Search for the biaxial strain in the (001) plane at which Fe6SiGe (P4/mmm) reaches a target density

For Fe6SiGe (P4/mmm), the biaxial strain in the (001) plane is varied until the density comes within 0.01 g/cm³ of 7.77 g/cm³, with each setting calculated in GPAW at the PBE level. No setting other than -2, -1, 0, +1 and +2 % can be used in a run.

The search is started at 0 %, where 7.66 g/cm³ is found. The value obtained so far is too low. Since stretching a crystal usually lowers its density, the next run is made with -2 %, which gives 7.77 g/cm³. With this result inside the tolerance, the search is complete after two runs.